Finding a crystal with a chosen maximum zone-centre phonon frequency without LO shift among crystals with the zinc-blende structure

The question here is which of 11 crystals with the zinc-blende structure has a maximum zone-centre phonon frequency without LO shift of 130.8 cm⁻¹, within 10.0 cm⁻¹. We calculate the maximum zone-centre phonon frequency without LO shift for one candidate at a time, using CHGNet 0.3.0 in the chgnet package.

The candidates and their volume per atom, as known from earlier calculations, are these:

| candidate | volume per atom (Å³) |
|---|---|
| GePb | 34.125 |
| AlAs | 23.565 |
| PtGe | 22.487 |
| HfGe | 28.791 |
| MgO | 12.514 |
| InAs | 29.602 |
| ZnO | 12.406 |
| BP | 11.706 |
| NbGe | 25.459 |
| TiGe | 25.945 |
| BN | 5.941 |

In crystals with the zinc-blende structure, as earlier results show, the maximum zone-centre phonon frequency without LO shift mostly decreases as the volume per atom becomes larger. This served as our guide in the search.

Our first candidate, HfGe, gives a maximum zone-centre phonon frequency without LO shift of 147.4 cm⁻¹. Since the value is too high, the next choice is InAs, with a larger volume per atom of 29.602 Å³. Its result is 125.0 cm⁻¹. That matches the target of 130.8 cm⁻¹, and the search stops after two runs.